## A hunt through crystals of space group P-6m2 that contain palladium for a given elastic constant C33

There are 11 crystals of space group P-6m2 that contain palladium to choose from. We want one with an elastic constant C33 of 190.8 GPa, give or take 4.0 GPa. Each candidate is calculated in turn with PET-OMat-S in UPET.

For each candidate, the formation energy comes from earlier calculations. They are listed here.

```
candidate   formation energy (eV/atom)
CoNi4Pd5                          0.08
Ag2AuPd                          -0.06
In2NiCu2Pd                       -0.10
Pd2Pt2SiGe                       -0.36
In2Ni3Pd                         -0.11
Ni3Pd                             0.09
In2AgAuPd2                       -0.26
Mn3Pd                             0.06
FeCo2Pd                           0.09
VCo2Pd2Ge                        -0.03
TiNiPd2Ge2                       -0.35
```

A rule of thumb guides the next pick. In earlier results for crystals of space group P-6m2 that contain palladium, those with a higher formation energy mostly have a higher elastic constant C33.

The first candidate is VCo2Pd2Ge. Its elastic constant C33 comes out at 286.6 GPa.

The result is above the target. We turn to a crystal with a lower formation energy: TiNiPd2Ge2, at -0.35 eV/atom. Its result is 276.9 GPa.

Too high. Pd2Pt2SiGe has a lower formation energy, namely -0.36 eV/atom, so it comes next. It gives 191.0 GPa.

The result is within the tolerance of the target value. This crystal is the answer.